## On the biaxial strain in the (001) plane required for a chosen density in MgGa4CdO8 (F-43m)

At which biaxial strain in the (001) plane does the density of MgGa4CdO8 (F-43m) come to 5.700 g/cm³, within 0.008 g/cm³? This question is addressed by PBE calculations performed with Quantum ESPRESSO. Runs are available exclusively at -2, -1, 0, +1 and +2 %, and no intermediate settings were examined.

A first run is performed at +1 % and gives 5.629 g/cm³. The result to date is too low. It is established that stretching a crystal usually lowers its density, so the search continues with 0 %, for which a value of 5.666 g/cm³ is obtained. The last two runs, joined by a straight line, indicate a setting of about -0.9 %. The nearest available choice is -1 %, returning 5.705 g/cm³. Agreement with 5.700 g/cm³ is thus achieved within the tolerance, concluding the search after three runs.

All calculations are summarised in the following table, in chronological order.

| strain (%) | density (g/cm³) |
|---|---|
| 1 | 5.629 |
| 0 | 5.666 |
| -1 | 5.705 |